Here the search runs over 12 crystals that contain tantalum: the aim is a density of 15.7 g/cm³, within 0.4 g/cm³, and each candidate is calculated on its own with LDA in VASP 6.6.1. Each candidate comes with a known mean atomic mass, listed here:

| candidate | mean atomic mass (u) |
|---|---|
| TaNbW2O8 (Cmmm) | 64.1 |
| Ta2Nb2AsN3 (C2) | 83.1 |
| HfTaAlN3 (P3m1) | 71.4 |
| TaWC2 (P-6m2) | 97.2 |
| TaNbN2 (P-6m2) | 75.5 |
| TaNbMo2 (Pmmm) | 116.4 |
| KNaTaNbO6 (R3) | 43.2 |
| TiTaPN (I-4m2) | 68.4 |
| TaAlAgIr (F-43m) | 127.0 |
| Ta6SnSb (Pm-3) | 165.8 |
| ScTaO4 (I-4m2) | 48.3 |
| LuYTa2O8 (C2) | 62.8 |

Earlier results for crystals that contain tantalum show that those with a higher mean atomic mass mostly have a higher density as well, which helps to guide the choice. Beginning with ScTaO4, we obtain a density of 6.3 g/cm³. The last result is too low. Going to a higher mean atomic mass means Ta6SnSb, with 165.8 u, and its result is 15.5 g/cm³. This is the crystal being sought, so the search ends here.